# Screening crystals of space group I-4m2 for a target minimum optical phonon frequency

Among 9 crystals of space group I-4m2, we look for a minimum optical phonon frequency of 112.7 cm⁻¹, within 4.0 cm⁻¹, and run r2SCAN in the unnamed plane-wave code on one candidate at a time. The following table collects the mean nearest-neighbour distance of the candidates, taken from earlier calculations.

| candidate | mean nearest-neighbour distance (Å) |
|---|---|
| ZrHf2TiN4 | 2.230 |
| Ga3In2P5 | 2.412 |
| Al3As2P | 2.421 |
| Ga3In2N5 | 2.002 |
| Ga3In2As5 | 2.504 |
| TiTaNb2C4 | 2.198 |
| LuScAs2O8 | 1.772 |
| Ga3In2Sb5 | 2.705 |
| TiMoC | 2.037 |

Earlier work on crystals of space group I-4m2 shows the minimum optical phonon frequency mostly falling as the mean nearest-neighbour distance rises, so candidates with a larger mean nearest-neighbour distance are expected to have a lower minimum optical phonon frequency. Our first calculation, on Ga3In2Sb5, returns 37.8 cm⁻¹. The value falls short, so we move to TiTaNb2C4, with a smaller mean nearest-neighbour distance of 2.198 Å. It returns 148.7 cm⁻¹. A linear estimate from the last two results suggests a mean nearest-neighbour distance of about 2.363 Å. Among those left, Ga3In2P5 is closest with 2.412 Å. Its result is 60.4 cm⁻¹. A linear estimate from the last two results suggests a mean nearest-neighbour distance of about 2.285 Å. Among those left, ZrHf2TiN4 is nearest, at 2.230 Å. Its result is 111.2 cm⁻¹. The search therefore ends with this crystal after four runs.